You wanted to know at which strain along [11-20] under uniaxial stress K4CdP2 (R-3m) has a volume per atom of 35.419 Å³, to within 0.030 Å³. I ran PBEsol in CP2K 2026.2 at several settings to find out. For the setting itself, the options are limited to -1.6, -0.8, 0, +0.8 and +1.6 %.

The run at 0 % came first, with 35.564 Å³. With the current value too high, and given that stretching a crystal usually gives it more volume, the sensible next step was -0.8 %. It produced 35.412 Å³. That was close enough, so the search ended after two runs. Interpolating between the runs, exactly 35.419 Å³ would be reached at about -0.763 %.